The question here is which of 10 crystals of space group Fm-3m has a volume per atom of 14.03 Å³, within 0.20 Å³. The volume per atom is calculated for one candidate at a time with PBEsol in GPAW. Already known for all candidates, the mean atomic mass is collected in the table below.

```
candidate   mean atomic mass (u)
Fe3Ge                         60
Ta3W                         182
Nb3Ru                         95
Ti3Sn                         66
AlCu3                         54
Cs2AgBiBr6                   106
Mn3Si                         48
Ti3Si                         43
Cu3Sn                         77
Ta3Ru                        161
```

Within crystals of space group Fm-3m, earlier results show that the volume per atom is mostly larger where the mean atomic mass is higher. This tendency guides the selection.

A first calculation for Fe3Ge yields 11.30 Å³.

With the value too low, Cu3Sn follows, having a higher mean atomic mass of 77 u. It gives 13.93 Å³.

Since the result is close enough to the target of 14.03 Å³, this is the crystal sought, found after two runs.